Which of 13 films that contain oxygen has an electron affinity of 2.9 eV, within 0.1 eV? To answer this, the electron affinity is calculated for one candidate at a time with LDA in SIESTA. Structural relaxation preceded the calculations and was carried out with PBE. For each candidate, the band gap is known from earlier calculations and is given here.

| candidate | crystal structure | film | band gap (eV) |
|---|---|---|---|
| ZrHfO4(110) | I4_1/a | 3.6 Å | 3.609 |
| Li2IrReO6(11-20) | R-3 | 5.1 Å | 0.328 |
| Al2O3(0001) | R-3c | 6.6 Å | 4.994 |
| CaSnO3(001) | Pnma | 8.4 Å | 1.133 |
| Li2TaNbO6(010) | Amm2 | 10.0 Å | 2.790 |
| Li2AlGaO4(010) | C2/m | 4.3 Å | 1.872 |
| MgGaInO4(11-20) | R3m | 6.8 Å | 1.578 |
| ZnBeO2(110) | I-42d | 4.6 Å | 2.764 |
| ScAlO3(11-20) | R3c | 7.7 Å | 3.597 |
| Si2N2O(010) | Cmc2_1 | 8.3 Å | 2.833 |
| Al4SiO8(001) | C2/m | 7.4 Å | 2.231 |
| Mg7Zn2O9(110) | – | 14 Å, Zn at the surface | 1.192 |
| AlGaO3(10-11) | R-3 | 16.3 Å | 2.390 |

Among films that contain oxygen, a larger band gap has mostly gone with a smaller electron affinity in earlier results. The choice of candidate follows this.

As a starting point, Al4SiO8(001) is calculated, giving an electron affinity of 4.7 eV. Too high a result leads to ZrHfO4(110), a candidate with a larger band gap (3.609 eV). The calculation gives 2.9 eV. The result matches the target of 2.9 eV within the tolerance, so this is the crystal that was looked for.